### Crystals that contain barium and their elastic constants C11: finding the one we needed

Among 8 crystals that contain barium, we looked for a crystal whose elastic constant C11 came to 146.99 GPa, to within 8.00 GPa, running PBEsol in the unnamed plane-wave code for one candidate at a time.

Earlier calculations had already given us the formation energy of all the candidates. They are listed here.

```
candidate          structure  formation energy (eV/atom)
BaTiSe3     cubic perovskite                      −1.464
Ba2ZrTiSe6             Fm-3m                      −1.531
BaTiO3      cubic perovskite                      −3.222
BaSrTi2O6                R3m                      −3.235
BaTiS3      cubic perovskite                      −1.726
Ba2NbGaO6             P4/mmm                      −2.739
Ba2ZrTiS6              Fm-3m                      −1.799
Ba3InO                 Pm-3m                      −1.282
```

The choice was guided by earlier results for crystals that contain barium, where those with a higher formation energy mostly had a lower elastic constant C11.

Our first calculation was for Ba2NbGaO6 and gave an elastic constant C11 of 313.59 GPa.

Since the result was above the target, we moved to a higher formation energy and took BaTiSe3 (−1.464 eV/atom), which gave 109.22 GPa.

Going by a straight line through the two latest results, we wanted a formation energy near −1.700 eV/atom. That pointed to BaTiS3, with −1.726 eV/atom, which gave 140.61 GPa.

This was the crystal we wanted, so we stopped there.